Films that contain scandium: screening by band gap

Which of 11 films that contain scandium has a band gap of 1.45 eV, within 0.08 eV? To answer this, the band gap is computed for each candidate in turn, with PBEsol in the unnamed plane-wave code. For each candidate, the mean nearest-neighbour distance has been determined in earlier calculations:

| candidate | crystal structure | film | mean nearest-neighbour distance (Å) |
|---|---|---|---|
| Sc5GeTe4(100) | I4/m | 13.7 Å | 2.7340 |
| Sr2ScBiO6(11-20) | R-3 | 5.8 Å | 2.0848 |
| ScZnGaO4(11-20) | R3m | 6.5 Å | 1.9146 |
| ScN(001) | rock salt | 8.9 Å | 2.1710 |
| Sc5AlN6(100) | C2/m | 6.6 Å | 2.1248 |
| ScCu2N2Cl(11-20) | P-6m2 | 4.8 Å | 1.9668 |
| YScN2(010) | C2/m | 8.3 Å | 2.1752 |
| ScInS2(11-20) | P6_3/mmc | 5.5 Å | 2.5583 |
| La3Sc(100) | Imm2 | 3.6 Å | 3.4440 |
| ScZnInO4(11-20) | R3m | 8.5 Å | 1.9854 |
| YScInN3(11-20) | P3m1 | 6.6 Å | 2.1380 |

For films that contain scandium, a larger mean nearest-neighbour distance has in earlier results usually been accompanied by a smaller band gap. The next candidate was selected accordingly.

The first calculation, for La3Sc(100), yields a band gap of 0.00 eV.

To raise the result, a candidate with a smaller mean nearest-neighbour distance is selected: Sc5GeTe4(100) (2.7340 Å), giving 0.00 eV.

This result is too low, so a crystal with a smaller mean nearest-neighbour distance is taken next: ScZnInO4(11-20), with 1.9854 Å. It gives 1.89 eV.

A linear estimate based on the two most recent results suggests a mean nearest-neighbour distance near 2.1597 Å. Calculated next is ScN(001), the nearest remaining at 2.1710 Å, giving 0.00 eV.

The straight line through the two latest results indicates a mean nearest-neighbour distance of about 2.0286 Å. Among those left, Sr2ScBiO6(11-20), at 2.0848 Å, is nearest. It yields 1.42 eV.

As the result lies within the tolerance, the search ended with this crystal.